In this exercise we search among 12 crystals that contain scandium for one whose band gap is 1.09 eV within 0.10 eV. Each candidate is calculated in turn with RPBE in GPAW. Before these calculations, the structures were relaxed with PBEsol, a different method.

We begin with the mean atomic mass, already known for each candidate and collected in the table.

```json
[
  {"candidate": "Sc2AlP3", "structure": "P-6m2", "mean atomic mass (u)": 35},
  {"candidate": "Sc2GeSnSb2S8", "structure": "C222", "mean atomic mass (u)": 56},
  {"candidate": "ScAgS2", "structure": "R3m", "mean atomic mass (u)": 54},
  {"candidate": "Ba2ScTaO6", "structure": "Pmm2", "mean atomic mass (u)": 60},
  {"candidate": "Sc3InO6", "structure": "Pc", "mean atomic mass (u)": 35},
  {"candidate": "ScFeBi2O6", "structure": "R3", "mean atomic mass (u)": 61},
  {"candidate": "ScNbSi2O8", "structure": "I-4m2", "mean atomic mass (u)": 27},
  {"candidate": "ScGaAs2", "structure": "P3m1", "mean atomic mass (u)": 66},
  {"candidate": "ScGa2InO6", "structure": "P-3m1", "mean atomic mass (u)": 40},
  {"candidate": "ScAlGa2O6", "structure": "Cm", "mean atomic mass (u)": 31},
  {"candidate": "CuScO2", "structure": "R-3m", "mean atomic mass (u)": 35},
  {"candidate": "ScAlInN3", "structure": "Imm2", "mean atomic mass (u)": 38}
]
```

For crystals that contain scandium, earlier results indicate that mean atomic mass and band gap mostly run against each other. A higher mean atomic mass tends to mean a smaller value of band gap, and we let this steer the search. The first candidate is ScNbSi2O8, and its band gap comes out as 3.01 eV. The value lies above the target, so the next candidate should have a higher mean atomic mass. We take ScAgS2, with 54 u, and obtain 1.17 eV. This is the crystal we were looking for, and it took two runs to find it.